# Searching crystals that contain magnesium for a target maximum zone-centre phonon frequency without LO shift

Among 12 crystals that contain magnesium, one is sought whose maximum zone-centre phonon frequency without LO shift is 364.0 cm⁻¹ within 20.0 cm⁻¹. Calculations with MACE-MPA-0 in MACE are run on one candidate after another.

Here is the bulk modulus of each candidate, from earlier calculations.

| candidate | structure | bulk modulus (GPa) |
|---|---|---|
| Mg4PbBi2P2 | P4/mmm | 42 |
| Ca2MgOsO6 | Fm-3m | 132 |
| Mg2In2HgPb | Pm | 35 |
| MgHgTe2 | P6_3mc | 34 |
| CaNdMg4 | F-43m | 32 |
| Mg5TeSeS3 | Imm2 | 48 |
| Mg2Sc6N | Fm-3m | 64 |
| Mg2ZnBeTe4 | R3m | 46 |
| MgGeN2 | I-42d | 146 |
| MgZnGe2O6 | Cm | 112 |
| MgZn4O5 | R-3m | 174 |
| Mg2Cd2SO3 | P4/mmm | 108 |

In earlier results for crystals that contain magnesium, the maximum zone-centre phonon frequency without LO shift was mostly higher where the bulk modulus was higher. This helps decide which candidate to try.

Candidate one is Mg2ZnBeTe4, which gives 478.5 cm⁻¹. Since the result is too high, we turn to CaNdMg4, which has a lower bulk modulus (32 GPa). It gives 271.8 cm⁻¹. The linear estimate is a bulk modulus of about 38 GPa. Mg2In2HgPb, whose bulk modulus is 35 GPa, comes nearest and gives 174.9 cm⁻¹. The rule of thumb fails for Mg2In2HgPb, whose result moved away from the target. The bulk modulus is clearly not the whole story. Since the result is too low, we turn to Mg4PbBi2P2, which has a higher bulk modulus (42 GPa). It gives 359.2 cm⁻¹. Found it after four runs. The search ends.